### Search among crystals of space group P6_3mc for a specified density

For 12 crystals of space group P6_3mc, the density is computed one by one with SevenNet-l3i5 using SevenNet, until a value of 7.441 g/cm³ within 0.400 g/cm³ is found. The mean atomic mass of each candidate is already known and is listed below.

| candidate | mean atomic mass (u) |
|---|---|
| LaAuGe | 136 |
| Mg2Ti3O8 | 25 |
| RuWCN | 78 |
| MgS | 28 |
| Li2NbNi3O8 | 29 |
| WN | 99 |
| Ga3PN2 | 45 |
| MoC | 54 |
| CuO | 40 |
| SnSiO4 | 35 |
| Ge3Sn | 84 |
| VRuCN | 45 |

Earlier results for crystals of space group P6_3mc show that a higher mean atomic mass mostly goes with a higher density. This is used to guide the choice of candidates.

1. The first crystal calculated is WN, with a density of 16.019 g/cm³.
2. Since the result is too high, a lower mean atomic mass is required. The candidate MgS (28 u) gives 2.022 g/cm³.
3. A straight line through the last two results puts the target at a mean atomic mass of about 55 u. Of the candidates left, MoC comes nearest, at 54 u. It gives 7.352 g/cm³.

The target, 7.441 g/cm³, is met by this crystal, which is therefore the one sought.